Which of 8 crystals with the wurtzite structure has a band gap of 1.03 eV, within 0.07 eV? The band gap is calculated for one candidate at a time with BEEF-vdW in VASP.

For each candidate, the volume per atom has already been calculated. These values are as follows.

```
candidate  volume per atom (Å³)
GaP                       21.00
InAs                      30.26
ZnTe                      30.23
AlN                       10.65
InN                       16.32
BS                        11.91
GaSb                      30.63
GaN                       11.88
```

Previous calculations on crystals with the wurtzite structure show that a smaller band gap is mostly found together with a larger volume per atom. The next candidate is chosen with this in mind. The search starts with AlN, and the result is 4.24 eV. Since the value exceeds the target, the next candidate has a larger volume per atom. This is ZnTe (30.23 Å³), which yields 1.01 eV. This crystal therefore meets the requirement, and the search concludes after two runs.